The problem is to find which of 9 films with (100) faces has a band gap of 3.640 eV, within 0.200 eV. The band gap is calculated with r2SCAN in the unnamed code, for one candidate at a time. The mean nearest-neighbour distance of each candidate is known from earlier calculations and is listed in the following table.

```
candidate           crystal structure                     film  mean nearest-neighbour distance (Å)
Mg4NiO5(100)                     C2/m                   17.1 Å                                2.026
Ni2B(100)                      I4/mcm                    5.0 Å                                1.955
TaW(100)                         Cmmm                    4.8 Å                                2.643
Al2O3(100)                       C2/m                   17.4 Å                                1.783
Sr3Zn3Ag4Au11(100)                  –  11 Å, Ag at the surface                                2.784
Cd4HgTe4Se(100)                  Imm2                    9.1 Å                                2.722
Ag2S3(100)                       Fdd2                    9.0 Å                                2.242
ScZrTaO6(100)                  P4_2nm                    9.6 Å                                1.955
SrTiO3(100)                    I4/mcm                    5.5 Å                                1.960
```

Since earlier results for films with (100) faces show that a larger mean nearest-neighbour distance mostly accompanies a smaller band gap, we let the mean nearest-neighbour distance guide the choice.

1. For Sr3Zn3Ag4Au11(100), the first candidate, the band gap is found to be 0.000 eV.
2. This is too low, so a crystal with a smaller mean nearest-neighbour distance is taken next: SrTiO3(100), with a mean nearest-neighbour distance of 1.960 Å. It gives 3.539 eV.

This crystal is therefore the one sought, and the search ends here.